Finding a crystal with a wanted maximum zone-centre phonon frequency without LO shift among crystals of space group F-43m

Which of 10 crystals of space group F-43m has a maximum zone-centre phonon frequency without LO shift of 716.2 cm⁻¹, within 30.0 cm⁻¹? We compute the maximum zone-centre phonon frequency without LO shift one candidate at a time with MACE-MPA-0 in MACE.

Each candidate with its known mean atomic mass:

```
candidate	mean atomic mass (u)
KBaNbPbO6	57.3
CuRh2P2I2	83.6
FeCoCuPb	96.4
NbCo4Mo	70.8
TiSiO4	23.3
Fe2PtSi	83.7
TiGeO4	30.7
TiCO4	20.6
MgZn4O8	31.8
RbLiTi4O8	29.4
```

Earlier results show that, for crystals of space group F-43m, the maximum zone-centre phonon frequency without LO shift is mostly lower when the mean atomic mass is higher. This guides which candidate comes next.

Starting with TiCO4, the maximum zone-centre phonon frequency without LO shift comes out as 1014.9 cm⁻¹.

Since the value is too high, we pick KBaNbPbO6 with its higher mean atomic mass (57.3 u) and obtain 730.2 cm⁻¹.

The result is within tolerance, so this is the crystal sought, and the search ends after two runs.